## Searching films that contain chromium for a wanted surface energy

We search 13 films that contain chromium for a surface energy of 1.987 J/m², within 0.090 J/m², using SevenNet-l3i5 calculations in SevenNet 0.13.0, one candidate after another.

Earlier calculations give the mean nearest-neighbour distance of each candidate, listed in the table below.

| candidate | crystal structure | film | mean nearest-neighbour distance (Å) |
|---|---|---|---|
| CrNiTe2(010) | Imm2 | 5.7 Å | 2.6315 |
| NaCrS2(11-20) | R-3m | 3.5 Å | 2.4087 |
| Cr2C(10-10) | P-3m1 | 7.3 Å | 1.9460 |
| Nb2Cr2CN(110) | P4mm | 8.6 Å | 2.0269 |
| CrMoCN(11-20) | P3m1 | 7.0 Å | 1.9120 |
| CrAlMo(110) | I4mm | 4.4 Å | 2.4698 |
| Cr2In(110) | I4/mmm | 10.6 Å | 2.4770 |
| CrB4(110) | Immm | 4.9 Å | 1.7482 |
| CrCuF4(100) | Cmmm | 13.5 Å | 1.9839 |
| CrFeAs2(010) | Pmc2_1 | 12.1 Å | 2.3304 |
| Cr3Te2Se(11-20) | P-6m2 | 3.8 Å | 2.6718 |
| Nb2CrCN2(001) | Immm | 13.8 Å | 2.0809 |
| CrNi3(11-20) | P-6m2 | 7.4 Å | 2.4276 |

To pick the next candidate, we use a trend seen in earlier results for films that contain chromium: a larger mean nearest-neighbour distance mostly comes with a lower surface energy.

We start with Cr3Te2Se(11-20). Its surface energy comes out as 0.261 J/m². Too low. A smaller mean nearest-neighbour distance is needed, so Nb2CrCN2(001) (2.0809 Å) is next, giving 1.878 J/m². Drawing a straight line through the last two results gives a mean nearest-neighbour distance of about 2.0411 Å. The closest remaining candidate is Nb2Cr2CN(110), at 2.0269 Å, which gives 1.964 J/m². That is within the tolerance, so this crystal is the answer, found after three runs.